Determination of the biaxial strain in the (001) plane that sets the mean nearest-neighbour distance of ZrAlCN (P4/mmm)

The aim is to find the biaxial strain in the (001) plane at which ZrAlCN (P4/mmm) has a mean nearest-neighbour distance of 2.217 Å, within 0.003 Å. The mean nearest-neighbour distance is calculated with PBE in CP2K. The settings at which a run can be performed are -1.5, -0.75, 0, +0.75 and +1.5 %, and no intermediate values are available.

Run 1 is made at 0 %. Result: 2.231 Å. With the result too high, the search turns to the side indicated by physics: stretching a crystal usually moves its atoms apart. Accordingly, −1.5 % is run next and returns 2.198 Å. By a linear estimate through the last two points, the target lies at about −0.64 %. The next run uses −0.75 % and yields 2.215 Å. With this result inside the tolerance of the target, the search is complete.